**Finding a target Debye temperature among crystals that contain molybdenum**

Among 14 crystals that contain molybdenum, we looked for one with a Debye temperature of 598.85 K, within 10.00 K. The Debye temperature was calculated with PET-OMAD-S in UPET 0.3.1, candidate by candidate. We already had the mean atomic mass of all candidates. Here it is.

\begin{tabular}{lrr}
\hline
candidate & structure & mean atomic mass (u) \\
\hline
HfMoC2 & P-3m1 & 74.6 \\
MoP & Pnma & 63.5 \\
W2MoSi5Ge & Cm & 75.2 \\
ZnAlRe2Mo2 & Cm & 109.4 \\
RuWMo2 & Heusler & 119.2 \\
ReMoO6 & P4mm & 47.3 \\
NbMo & Imm2 & 94.4 \\
VMo2B6 & R-3m & 34.2 \\
Hf2Ru3MoSi3 & Amm2 & 93.4 \\
Zr3MoC4 & C2/m & 52.2 \\
Nb2WMoSi8 & Cmm2 & 57.5 \\
VMoC2 & R-3m & 42.7 \\
Al2Mo & P4/mmm & 50.0 \\
TaMo & Cmmm & 138.4 \\
\hline
\end{tabular}

The choice followed earlier results for crystals that contain molybdenum. In these, the Debye temperature was mostly lower where the mean atomic mass was higher.

We started with Hf2Ru3MoSi3. It gave 425.69 K. Below the target. A crystal with a lower mean atomic mass was needed. We took Nb2WMoSi8 (57.5 u), which gave 600.90 K. That result lay within the tolerance. This was the crystal looked for, found after two runs.